## Which strain along [100] under uniaxial stress gives Rb2ClF (Pma2) the mean nearest-neighbour distance we want?

The task is to find the strain along [100] under uniaxial stress at which Rb2ClF (Pma2) has a mean nearest-neighbour distance of 2.8428 Å, within 0.0007 Å, using PBE calculations in GPAW 26.7.0. The calculations can only be run at a fixed set of settings: -1.5, -1, -0.5 and 0 %.

At 0 %, the starting point, the result is 2.8559 Å. The result so far is too high, and physics points the way: stretching a crystal usually moves its atoms apart. Moving accordingly to −0.5 % gives 2.8515 Å.

By a linear estimate from the last two runs, the target lies near −1.49 %. The run at −1.5 %, the nearest setting available, gives 2.8427 Å. Close enough: the search is complete.